At which strain along [001] under uniaxial stress does the transverse strain of NiPd2IrGe2 (P-4m2) reach -0.583 %, within 0.060 %? Calculations with PBE in VASP answer the question. Calculations are available only at -1.6, -0.8, +0.8 and +1.6 %.

The first run, at -0.8 %, gives 0.315 %. So far the value is too high. It is known that a crystal that is stretched in one direction usually shrinks across it, and this points to +1.6 % as the next setting. The calculation there gives -0.599 %. This meets the target of -0.583 % within the tolerance, which ends the search.